# Search for a target band gap among crystals that contain indium

For 12 crystals that contain indium, the question is which one reaches a band gap of 1.096 eV within 0.060 eV. One candidate after another is calculated with optB88-vdW, using Quantum ESPRESSO 7.5. The geometries come from an earlier relaxation with PBEsol. Listed below is the mean atomic mass of each candidate, known before the search.

| candidate | mean atomic mass (u) |
|---|---|
| ScAl2In2N5 (R3m) | 39.9 |
| ScInN2 (P3m1) | 46.9 |
| YGaInN3 (C2/m) | 52.6 |
| Ti12In2TlSn (P-6m2) | 70.4 |
| GaIn3As4 (Pmm2) | 89.2 |
| In2AuSn2 (I4mm) | 132.8 |
| Al3InN4 (Pm) | 31.5 |
| ScInTe2Se (P2/m) | 98.8 |
| Sc3In2N5 (I4/mmm) | 43.5 |
| AlGaIn5BP8 (Pm) | 58.1 |
| Sc2InN3 (P-3m1) | 41.1 |
| AlIn4N5 (C2/m) | 55.6 |

Previous results show a trend within crystals that contain indium: a higher mean atomic mass mostly goes with a smaller band gap. The search uses this to choose.

As a starting point, In2AuSn2 is calculated, giving a band gap of 0.000 eV. Too low a result leads to GaIn3As4, a candidate with a lower mean atomic mass (89.2 u). The calculation gives 0.000 eV. The value is below the target. Moving to a lower mean atomic mass, the search turns to Sc3In2N5 (43.5 u), which gives 0.501 eV. Because the last result is too low, Al3InN4 is chosen next for its lower mean atomic mass, 31.5 u. It yields 2.234 eV. From a straight line through the two latest points, a mean atomic mass of about 39.4 u is expected to meet the target. Next comes ScAl2In2N5, whose mean atomic mass of 39.9 u is the closest available, with a result of 1.262 eV. A linear estimate puts the target at a mean atomic mass of about 41.3 u. Of the remaining crystals, Sc2InN3 is nearest, at 41.1 u, and it yields 1.072 eV. The result matches the target of 1.096 eV within the tolerance, so this is the crystal that was looked for.